Searching films with (11-20) faces for a chosen ionisation energy

We ask which of 13 films with (11-20) faces has an ionisation energy of 6.016 eV, within 0.070 eV. The ionisation energy is calculated with rev-vdW-DF2 in VASP, one candidate at a time. Structural relaxation had been carried out beforehand with PBE, and these structures were used without change. As a starting point, the following table gives the band gap of each candidate, taken from earlier calculations.

| candidate | crystal structure | film | band gap (eV) |
|---|---|---|---|
| SiGe4Sn(11-20) | P3m1 | 8.3 Å, H-capped | 0.826 |
| Cd3SeS2(11-20) | P3m1 | 6.4 Å | 1.523 |
| AlIn2AsP2(11-20) | P3m1 | 10.4 Å | 1.096 |
| TaGaC2(11-20) | R3m | 8.6 Å | 0.518 |
| Ge2PbTe3(11-20) | – | 13 Å, Pb at the surface | 0.447 |
| InAs(11-20) | wurtzite | 8.7 Å | 0.892 |
| In2CS(11-20) | R3m | 7.7 Å | 0.507 |
| Mg2GeSe3(11-20) | P-3m1 | 7.9 Å | 1.206 |
| CdGe2Te3(11-20) | – | 13 Å, Cd at the surface | 0.420 |
| CaCuP(11-20) | P6_3/mmc | 4.0 Å | 0.835 |
| SiGe2Sn(11-20) | R3m | 6.3 Å, H-capped | 1.121 |
| GeTe(11-20) | – | 13 Å, Ge at the surface | 0.649 |
| Zn2SeS(11-20) | R3m | 7.9 Å | 1.994 |

Earlier results for films with (11-20) faces show that those with a larger band gap mostly have a higher ionisation energy. This trend guides the choice among the candidates.

Starting with SiGe4Sn(11-20), we obtain an ionisation energy of 4.676 eV.

This is too low, so a crystal with a larger band gap is chosen next: Zn2SeS(11-20), with a band gap of 1.994 eV. It gives 6.065 eV.

That crystal meets the target within the tolerance, so the search concludes here, having taken two runs.